We sought the crystal among 12 crystals of space group P6/mmm whose volume per atom is 22.04 Å³, within 0.30 Å³. The volume per atom was calculated for one candidate at a time with optB88-vdW in SIESTA.

The candidates and their known mean atomic mass are listed below.

| candidate | mean atomic mass (u) |
|---|---|
| MoGe | 84 |
| TaB2 | 68 |
| LaZn5 | 78 |
| PtPb | 201 |
| LaIr3Ge2 | 143 |
| CuGe | 68 |
| CaZn5 | 61 |
| RhPb | 155 |
| LaIr3Si2 | 129 |
| LaIr3Pb2 | 188 |
| YCu5 | 68 |
| NiGe | 66 |

In earlier results for crystals of space group P6/mmm, crystals whose mean atomic mass is higher mostly have a larger volume per atom. We rely on this trend when selecting candidates.

The first candidate was LaIr3Ge2, with a volume per atom of 18.30 Å³.

With the result below the target, we turned to LaIr3Pb2, whose mean atomic mass of 188 u is higher. It yielded 22.04 Å³.

It is therefore the crystal that was looked for. The search required two runs.